This search uses PBEsol in Quantum ESPRESSO to find the strain along the line at right angles to a shortest lattice vector under uniaxial stress at which W2MoSe3S3 (single layer) reaches a mean nearest-neighbour distance of 2.4361 Å within 0.0006 Å. The calculations can only be run at the following settings: -1.2, 0, +1.2 and +2.4 %.

Our first calculation is at 0 %. The result is 2.4324 Å.

The result so far is too low. Since stretching a crystal usually moves its atoms apart, the next setting should lie on the side that corrects this, so we ran +1.2 %, which gave 2.4365 Å. The value is within the tolerance, which completes the search after two runs.